At what biaxial strain in its plane does the ionisation energy of MoSe2 (single layer) come to 5.524 eV, within 0.008 eV? Calculations with r2SCAN in VASP provide the answer. I could run the calculations only at the following settings: -2, -1, 0, +1 and +2 %.

The starting point was +2 %, where the value came out as 5.627 eV. At the extreme setting used first, the result came out too high. This left settings on one side only, and the following run, at +1 %, gave 5.621 eV.

The direction was correct, the distance not. At -1 %, further along, the result was 5.519 eV. This falls within the tolerance, and the search was complete. An interpolation between the runs places the exact value of 5.524 eV at about -0.90 %.